**A search for density among crystals that contain chromium**

Which of 10 crystals that contain chromium has a density of 6.272 g/cm³, within 0.080 g/cm³? The density is calculated with LDA in CP2K 2026.2, one candidate at a time. For every candidate, the mean atomic mass is known in advance, as the table shows.

| candidate | structure | mean atomic mass (u) |
|---|---|---|
| CrHSe2 | Cmcm | 53 |
| CrMoO6 | P4/mmm | 30 |
| CrGeTe3 | R-3 | 101 |
| Cr2SeS | P4mm | 54 |
| CrBO3 | R-3c | 22 |
| CrSnTe3 | R-3 | 111 |
| CrMoS4 | P-6m2 | 46 |
| CrSiTe3 | R-3 | 93 |
| Cr2Se3 | R-3 | 68 |
| VCrAs2 | Pmc2_1 | 63 |

Previous results for crystals that contain chromium point to a simple pattern. Where the mean atomic mass is higher, the density is mostly higher as well, and the search follows that. First up is CrMoS4, which gives 4.767 g/cm³. Too low, so the next pick has a higher mean atomic mass. That is CrSiTe3, at 93 u, and it comes out at 5.853 g/cm³. By a straight line through the two latest points, the target corresponds to a mean atomic mass of about 111 u. We pick CrSnTe3, at 111 u, and get 6.530 g/cm³. Joining the last two results with a straight line suggests a mean atomic mass near 104 u. Among those left, CrGeTe3 is nearest with 101 u. It comes out at 6.334 g/cm³. This crystal fits the target, and the search ends here.